Goal: an elastic constant C33 of 36.18 GPa, within 0.70 GPa, among 12 crystals of three elements. Method rev-vdW-DF2, program VASP, one crystal per run.

From earlier calculations, volume per atom is already available for each candidate:

| candidate | structure | volume per atom (Å³) |
|---|---|---|
| Ga2TeSe | P6_3mc | 27.89 |
| CrWSe4 | P-6m2 | 19.73 |
| GeSnO2 | P4/nmm | 16.04 |
| TaPtSe4 | P-3m1 | 22.19 |
| CrMoSe4 | P-6m2 | 19.68 |
| Al2TeSe | R3m | 28.19 |
| CrMoS4 | P-6m2 | 16.96 |
| ZrSeS | P3m1 | 23.77 |
| Al2SeS | R3m | 23.37 |
| Ga2TeSe | R3m | 27.83 |
| In2TeSe | R3m | 32.99 |
| B4PN3 | P-6m2 | 10.67 |

Guide for the search: in earlier results for crystals of three elements, elastic constant C33 mostly falls as volume per atom rises, a larger volume per atom going with a lower elastic constant C33.

Start with CrMoSe4: 48.02 GPa. Too high, so the search moves to a larger volume per atom. Ga2TeSe (P6_3mc), with 27.89 Å³, gives 33.37 GPa. Linear estimate puts the volume per atom at about 26.32 Å³, so Ga2TeSe (R3m) (27.83 Å³) is next. It gives 29.86 GPa. Away from the target with Ga2TeSe (R3m), contrary to what volume per atom suggested. Continuing the search. To bring the result up, Al2SeS is calculated next, with a smaller volume per atom of 23.37 Å³. It gives 36.22 GPa. Accepted as the crystal looked for. Total: four runs.